**Screening crystals of space group Immm by their formation energy**

Which of 10 crystals of space group Immm has a formation energy of −0.55 eV/atom, within 0.06 eV/atom? To find out, we calculate the formation energy with PBE in VASP, one candidate at a time.

The table below gives the known mean atomic mass of each candidate.

| candidate | mean atomic mass (u) |
|---|---|
| SmTm2Ga4Ni4 | 91 |
| SmV2Fe10 | 62 |
| CoPt2Si6 | 69 |
| ZrTi4N5 | 35 |
| ZrTa2Ni3Si6 | 66 |
| Tb6InCo2 | 132 |
| Y2Sc3N5 | 38 |
| ZrCr2N3 | 40 |
| Ca2Ni3O5 | 34 |
| La3In2Co4Sn2 | 102 |

Our choice was guided by earlier results for crystals of space group Immm, which show that those with a higher mean atomic mass mostly also have a higher formation energy.

1. The first candidate is ZrTi4N5, and its formation energy comes out as −1.70 eV/atom.
2. That lies below the target, so we move to SmTm2Ga4Ni4, which has a higher mean atomic mass of 91 u. The calculation gives −0.56 eV/atom.

With this result the crystal meets the requirement, and the search stops.